Among 15 crystals that contain tellurium, we looked for a crystal with a band gap of 0.762 eV, within 0.100 eV. Each candidate was calculated separately with HSE03 in VASP. The crystal structures had been relaxed beforehand with PBEsol. For all candidates, the mean atomic mass was available in advance, as listed in the following table.

| candidate | structure | mean atomic mass (u) |
|---|---|---|
| CdSn3Te3Se | Pmmm | 116.3 |
| GaInTe2 | I4/mcm | 109.9 |
| KAlTe2 | I4/mcm | 80.3 |
| Li3TaTe2Se2 | Cmm2 | 76.9 |
| TaAg3Te2Se2 | Cmm2 | 114.7 |
| Pb3Te2Se | P-6m2 | 159.3 |
| CrAuTe2 | P-3m1 | 126.0 |
| Al3GaTe4 | I-42m | 82.6 |
| Mg3CdTe2SeS | Pmm2 | 68.9 |
| Al2Te3 | R3 | 87.4 |
| Cd4Te2SeS | Cm | 102.0 |
| KAgTe | P4/nmm | 91.5 |
| K2AlInTe4 | I-42m | 91.3 |
| Mg4Te3Se | P-4m2 | 69.9 |
| TaAu3Te2Se2 | Cmm2 | 148.1 |

Previous results for crystals that contain tellurium pointed to a smaller band gap in those with a higher mean atomic mass, and this served as the guide for the search. We started with TaAu3Te2Se2, which gave 1.323 eV. Since the value was too high, the next candidate had a higher mean atomic mass. This was Pb3Te2Se, with a mean atomic mass of 159.3 u, and it gave 0.770 eV. This was the crystal we had been looking for, and the search ended there.